**Target maximum zone-centre phonon frequency without LO shift of NaBF4 (Cmcm): search over biaxial strain in the (001) plane**

The biaxial strain in the (001) plane at which the maximum zone-centre phonon frequency without LO shift of NaBF4 (Cmcm) comes to 1045.3 cm⁻¹, within 1.0 cm⁻¹, is sought. Calculations were performed with PBE in VASP. No settings other than -1, 0, +1 and +2 % were considered in the calculations.

A first run is made at 0 %. It gives 1058.7 cm⁻¹. The value is too high. Since one run does not show which way to go, a second run is made at +2 %. It gives 1045.7 cm⁻¹. The search ends at +2 %, where 1045.7 cm⁻¹ meets the target. Two runs were needed.